### Screening of crystals that contain vanadium for a specified maximum zone-centre phonon frequency without LO shift

To find which of 10 crystals that contain vanadium reaches a maximum zone-centre phonon frequency without LO shift of 400 cm⁻¹ to within 20 cm⁻¹, candidates were calculated in turn using PET-OMat-S as implemented in UPET. Earlier calculations give the mean nearest-neighbour distance for each candidate, as shown below.

| candidate | structure | mean nearest-neighbour distance (Å) |
|---|---|---|
| V3S2 | R32 | 2.3100 |
| MgV2GeO8 | Amm2 | 1.7873 |
| TiVCr4C4 | C2/m | 1.9755 |
| V3Mo5 | Im-3m | 2.6806 |
| TiVO4 | Pnc2 | 1.8992 |
| La2VMnO6 | R-3 | 2.0685 |
| VWO4 | P2_1/c | 1.9946 |
| Zr3VC4 | Pm-3m | 2.2972 |
| V2CoRuO6 | R3 | 2.0053 |
| VC | rock salt | 2.0805 |

Earlier results for crystals that contain vanadium show that those with a larger mean nearest-neighbour distance mostly have a lower maximum zone-centre phonon frequency without LO shift, and this trend guided the choice.

A calculation for V3Mo5, the first candidate, yields 287 cm⁻¹.

Too low a value calls for a smaller mean nearest-neighbour distance, so V3S2, with 2.3100 Å, follows and gives 412 cm⁻¹.

This crystal is therefore the one that was sought, and the search ended there.